We look for the share of Na replaced by Li that gives NaCl (rock salt) a lattice parameter a of 5.53 Å, within 0.02 Å, using r2SCAN calculations in VASP 6.6.1. The available runs cover 0, 25, 50 and 75 % and nothing in between.

The search opens at 75 %, where the result is 5.25 Å. With the first run at an extreme setting already falling short, the search can move in one direction only. It continues with 25 % and obtains 5.49 Å. The value moved toward the target without reaching it. Going further on, to 0 %, gives 5.60 Å. The result for 0 % and the result for 25 % lie on either side of 5.53 Å, and these two settings are neighbours, so nothing in between is available. Neither value is within the tolerance. The closest is 5.49 Å, obtained with 25 %, and a straight line between the two results reaches the target at about 16 %.